The question here is which of 12 crystals of space group I-4m2 has a longitudinal speed of sound of 4.3 km/s, within 0.1 km/s. The longitudinal speed of sound is calculated for one candidate at a time with PET-OMat-S in UPET. The following table gives the volume per atom of the candidates, taken from calculations made earlier.

| candidate | volume per atom (Å³) |
|---|---|
| AlGa2AsP2 | 21.79 |
| Ga3As2P | 22.80 |
| AlGa2P2N | 17.49 |
| Si6SnC7 | 11.21 |
| HfPtRuSi2 | 15.65 |
| Mg2Cd3TeS4 | 26.66 |
| Al2InAs2N | 19.67 |
| Ga3As2N | 19.14 |
| Cd5TeSe4 | 31.13 |
| In2AgAsSe2 | 29.24 |
| Zn2HgTe2Se | 29.72 |
| Ni2PdPt | 13.27 |

The choice is guided by earlier results for crystals of space group I-4m2, where the longitudinal speed of sound is mostly lower when the volume per atom is larger.

1. Beginning with Ga3As2P, the workflow obtains a longitudinal speed of sound of 5.0 km/s.
2. This is too high, so the next candidate should have a larger volume per atom. The choice is Mg2Cd3TeS4, whose volume per atom is 26.66 Å³, and it gives 4.2 km/s.

The result matches the target of 4.3 km/s within the tolerance, so the search stops with this crystal.